Which of 10 crystals that contain indium has a band gap of 0.98 eV, within 0.05 eV? To find out, I calculated the band gap for one candidate at a time. I used SCAN in VASP. Earlier calculations provide the mean nearest-neighbour distance of all candidates. These values are listed below.

```
candidate     structure  mean nearest-neighbour distance (Å)
GaIn5As3P3           Cm                                 2.52
YSc3InN5           Imm2                                 2.27
InAgPb2           P-6m2                                 2.90
Sc3InN4            Cmmm                                 2.25
KGaIn2            F-43m                                 3.23
Al2GaInO6         P-3m1                                 1.91
In4BAsP4           Imm2                                 2.43
InSb        zinc blende                                 2.83
AlIn          CsCl type                                 3.02
AlGa2In3P6         P31m                                 2.41
```

The choice of candidate follows earlier results. For crystals that contain indium, the band gap mostly falls as the mean nearest-neighbour distance rises.

The search begins with InSb. Its band gap is 0.00 eV. This is too low. The next choice is In4BAsP4, which has a smaller mean nearest-neighbour distance of 2.43 Å. Its result is 0.29 eV. This result is too low. So the next candidate should have a smaller mean nearest-neighbour distance. I chose Sc3InN4, with a mean nearest-neighbour distance of 2.25 Å. It gives 1.17 eV. Following a linear estimate, the target should lie at a mean nearest-neighbour distance of about 2.29 Å. No remaining crystal is closer to this than YSc3InN5, at 2.27 Å. Its result is 0.98 eV. The target of 0.98 eV is met within the tolerance. The search over crystals took four runs.